Problem: find the biaxial strain in the (001) plane for which the volume per atom of InPd5As (P4/mmm) is 16.50 Å³, within 0.02 Å³. Method: calculations with MACE-MPA-0, carried out in MACE 0.3.16. Runs are possible at -1, 0, +1 and +2 % and at no other setting.

The first run, at 0 %, gives 16.67 Å³.
It is known that stretching a crystal usually gives it more volume. Since the value so far is too high, this points the search toward -1 %, and that setting gives 16.51 Å³.
Since this value lies within the tolerance, no further run is needed.